For Lu4PdGe8 (Pmm2), the pressure is sought at which the lattice parameter c equals 16.3042 Å within 0.0500 Å. All runs use CHGNet 0.3.0 in the chgnet package. Runs exist for 0, 2.5, 5 and 10 GPa only.

The first run, at 0 GPa, gives 16.6233 Å. The value so far is too high. Since pressure usually shortens the lattice parameters, the next setting is 2.5 GPa, on the side this points to. It gives 16.3063 Å. With that, the result lies within the tolerance, and the search stops after two runs.